**Which biaxial strain in the (11-20) plane gives SiO2 (P6_322) the minimum direct gap we want**

At what biaxial strain in the (11-20) plane does the minimum direct gap of SiO2 (P6_322) come to 6.198 eV (within 0.009 eV)? To find out, we ran r2SCAN calculations in the unnamed code. Runs can only be done at the following settings: -1.5, -0.75, 0, +0.75 and +1.5 %.

We start at 0 % and get 6.219 eV. The value is too high, but one run does not show the direction. We try +0.75 % next and get 6.197 eV. This is close enough to the target of 6.198 eV, which ends the search after two runs. Interpolating between the runs, we would expect exactly 6.198 eV at about +0.716 %.